Locating a crystal with a set Grüneisen parameter among crystals that contain zinc

Sought: one of 11 crystals that contain zinc with a Grüneisen parameter of 1.542, within 0.040. Candidates are calculated one at a time with LDA in VASP 6.6.1.

The table gives the shear modulus of every candidate from earlier calculations.

```json
[
  {"candidate": "ZnGeN2", "structure": "R-3m", "shear modulus (GPa)": 110.9},
  {"candidate": "ZnTe", "structure": "zinc blende", "shear modulus (GPa)": 26.4},
  {"candidate": "LiZnN", "structure": "half-Heusler", "shear modulus (GPa)": 101.6},
  {"candidate": "MgZnTe2", "structure": "P-4m2", "shear modulus (GPa)": 16.8},
  {"candidate": "ZnBeSe2", "structure": "P-4m2", "shear modulus (GPa)": 40.7},
  {"candidate": "Zn3BeSe4", "structure": "P-43m", "shear modulus (GPa)": 34.4},
  {"candidate": "ZnSe", "structure": "zinc blende", "shear modulus (GPa)": 31.2},
  {"candidate": "ZnBe3Se4", "structure": "P-43m", "shear modulus (GPa)": 47.2},
  {"candidate": "ZnCdTe2", "structure": "P-4m2", "shear modulus (GPa)": 19.2},
  {"candidate": "CdZnS2", "structure": "P-4m2", "shear modulus (GPa)": 25.6},
  {"candidate": "ZnSe", "structure": "wurtzite", "shear modulus (GPa)": 30.3}
]
```

The choice is guided by earlier results for crystals that contain zinc: a higher shear modulus usually comes with a larger Grüneisen parameter.

ZnTe is calculated first and gives 0.867.

The value lies below the target, so ZnBe3Se4 is chosen for its higher shear modulus, 47.2 GPa. It yields 0.854.

The result for ZnBe3Se4 moved away from the target, against the rule of thumb, so shear modulus is not all that counts. As the last value lies below the target, LiZnN, with a higher shear modulus of 101.6 GPa, follows. It yields 1.533.

LiZnN meets the target with 1.533, after three runs.